Among 12 crystals of three elements, a crystal with a shear modulus of 139.3 GPa, within 1.0 GPa, was sought. Candidates were calculated one after another using SevenNet-l3i5+D3(BJ) in SevenNet.

Values of volume per atom for each candidate, taken from earlier calculations, were as follows.

\begin{tabular}{lrr}
\hline
candidate & structure & volume per atom (Å³) \\
\hline
In3As2P & C2 & 27.58 \\
YAgF4 & R-3m & 15.14 \\
Sc2AlN3 & Immm & 10.35 \\
Al3In2As5 & C2 & 25.04 \\
SrZn3O4 & R-3m & 11.38 \\
GaAlAs2 & P3m1 & 22.86 \\
AlNO4 & P3\_221 & 10.43 \\
Rb3Mo2Cl9 & P6\_3/mmc & 27.24 \\
ZrSi4C5 & R3m & 11.40 \\
Li6CdBr8 & Fm-3m & 21.61 \\
MgZnSe2 & R3m & 24.29 \\
Pb2I3Br & P3m1 & 40.38 \\
\hline
\end{tabular}

Earlier results for crystals of three elements showed that those with a larger volume per atom mostly had a lower shear modulus. This guided the choice of candidates.

The first calculation, for Li6CdBr8, gave 16.4 GPa.

The value was too low. The search moved to a smaller volume per atom with Sc2AlN3 (10.35 Å³), which gave 139.9 GPa.

With a result within the tolerance around the target of 139.3 GPa, this crystal was taken as the match after two runs.